The question for this part of the work was which of 14 crystals that contain aluminium reaches an effective hole mass of 0.52 mₑ, within 0.03 mₑ. We answered it with MS2 calculations in VASP 6.6.1, one candidate after another. Earlier calculations have already given the band gap for every candidate, and these values are collected in the following table.

```json
[
  {"candidate": "YAlInN3 (C2/m)", "band gap (eV)": 1.65},
  {"candidate": "AlGaSbAs (R3m)", "band gap (eV)": 0.70},
  {"candidate": "ScAl2In2N5 (R3m)", "band gap (eV)": 1.22},
  {"candidate": "Al2BSb2As (P3m1)", "band gap (eV)": 0.42},
  {"candidate": "ScAlP2 (P3m1)", "band gap (eV)": 1.94},
  {"candidate": "Al3Ga2AsP4 (Imm2)", "band gap (eV)": 1.84},
  {"candidate": "ScAl2In3N6 (P31m)", "band gap (eV)": 1.32},
  {"candidate": "AlN (wurtzite)", "band gap (eV)": 4.65},
  {"candidate": "Sc3AlGaN5 (Cm)", "band gap (eV)": 1.15},
  {"candidate": "YScAlN3 (C2/m)", "band gap (eV)": 0.62},
  {"candidate": "AlInP2 (P3m1)", "band gap (eV)": 1.80},
  {"candidate": "LuYAl2O6 (R32)", "band gap (eV)": 5.64},
  {"candidate": "GaAlP2 (P3m1)", "band gap (eV)": 1.87},
  {"candidate": "AlBP2 (P3m1)", "band gap (eV)": 0.90}
]
```

Since earlier work on crystals that contain aluminium found that a larger band gap usually accompanies a larger effective hole mass, the candidates were chosen with this in mind. The first candidate was AlGaSbAs, whose effective hole mass came out as 0.15 mₑ. This is too low, so we turned next to a crystal with a larger band gap, namely ScAlP2, whose band gap is 1.94 eV. It gave 1.91 mₑ. A straight line through the last two results puts the target at a band gap of about 0.96 eV. Of the remaining candidates, AlBP2 comes nearest with 0.90 eV, and it gave 0.43 mₑ. Following a straight line through the previous two results, we looked for a band gap near 0.96 eV. The best match left was Sc3AlGaN5, with 1.15 eV, and it gave 0.48 mₑ. As that fell short of the target, ScAl2In3N6 followed, a crystal with a larger band gap (1.32 eV), and it gave 0.53 mₑ. The search therefore stopped with this crystal as the one being looked for.